The task is to pick out, from 8 crystals of space group P3m1, one that has a band gap of 1.72 eV within 0.03 eV. We calculate the band gap for a single candidate at a time with B3LYP, run in VASP. Before these calculations, the crystal structures had already been relaxed with a different method, PBE+D3(BJ). To guide the search, we use the mean atomic mass, which is already known for every candidate and is listed in the following table.

\begin{tabular}{lr}
\hline
candidate & mean atomic mass (u) \\
\hline
In4Se3S & 91 \\
GaIn3Se4 & 91 \\
Ga4Se3S & 68 \\
Bi6TeSe5 & 148 \\
Hf2Se3S & 104 \\
Sn2SeS3 & 69 \\
Al4Se3S & 47 \\
GaIn3Se3S & 85 \\
\hline
\end{tabular}

We can let earlier results guide the search. Among crystals of space group P3m1, those with a higher mean atomic mass have mostly shown a smaller band gap.

1. A first calculation for In4Se3S gives 1.48 eV.
2. Since the result is too low, the next candidate should have a lower mean atomic mass. GaIn3Se3S, at 85 u, gives 1.59 eV.
3. To bring the value up toward the target, we pick a crystal with a lower mean atomic mass, namely Sn2SeS3 with 69 u. It yields 1.72 eV.

With this result we have found the crystal we were after, and no further calculations are needed. In total, the search for 1.72 eV took three runs.